# MgCuP (Pnma): adjusting biaxial strain in the (100) plane to obtain a required density

At which biaxial strain in the (100) plane does the density of MgCuP (Pnma) reach 4.317 g/cm³, within 0.007 g/cm³? This is determined here through SevenNet-l3i5 calculations in SevenNet 0.13.0. Calculations are available only at the following settings: -1, 0, +1 and +2 %.

A first calculation is made at 0 %, with the result 4.412 g/cm³. At this stage the result is too high. It is known that stretching a crystal usually lowers its density. The search therefore moves to +1 %, where the value is 4.366 g/cm³. A straight line through the last two runs reaches the target at about +2.1 %. The nearest available setting, +2 %, gives 4.319 g/cm³. With 4.319 g/cm³ at +2 %, the requirement is satisfied. In all, three runs were made.